**Setting the volume per atom of AlSb (zinc blende) by adjusting the share of Sb replaced by As**

The aim is to find the share of Sb replaced by As giving AlSb (zinc blende) a volume per atom of 25.7 Å³, accurate to 0.3 Å³. Each run is a PET-OMAD-S calculation in UPET. Only the settings 0, 25, 50, 75 and 100 % are available for runs.

A first calculation at 25 % yields 27.5 Å³.

That is too high, and a single run does not show which way to go, so a second run is made at 75 %. It gives 24.4 Å³.

The linear estimate based on the last two results is about 54 %, so the next run is at 50 %, the nearest available setting. It gives 25.9 Å³.

That is within the tolerance, and the search is complete.